**A target formation energy among crystals of space group I-4**

The target is a formation energy of -2.77 eV/atom, within 0.10 eV/atom, and the candidates are 12 crystals of space group I-4. Calculations with r2SCAN in VASP are run for one of them at a time. Before choosing, we list the mean nearest-neighbour distance of each candidate, which earlier calculations have already provided.

\begin{tabular}{lr}
\hline
candidate & mean nearest-neighbour distance (Å) \\
\hline
Hf2TaAlO8 & 1.89 \\
Cd2SiSnP4 & 2.37 \\
Ga2CdSe4 & 2.46 \\
Al2CuAuSe4 & 2.43 \\
ZnCu2GeSe4 & 2.41 \\
ScAlIn2N4 & 1.99 \\
SrCaGaSbO6 & 2.08 \\
Li2GaInS4 & 2.34 \\
NaLaW2O8 & 1.91 \\
CdHg4Te4Se & 2.77 \\
Ag2HgI4 & 2.84 \\
LiSiBO4 & 1.57 \\
\hline
\end{tabular}

For crystals of space group I-4, earlier results suggest that where the mean nearest-neighbour distance is larger, the formation energy is mostly higher as well. That points us toward the next candidate. The first candidate is CdHg4Te4Se, and its formation energy comes out as -0.27 eV/atom. Since the value is too high, we pick a candidate with a smaller mean nearest-neighbour distance. That is ScAlIn2N4, at 1.99 Å, which yields -0.91 eV/atom. We are above the target, so we move to a smaller mean nearest-neighbour distance and take LiSiBO4 (1.57 Å). The result is -2.81 eV/atom. So this is the crystal in question, and no further candidates need to be checked.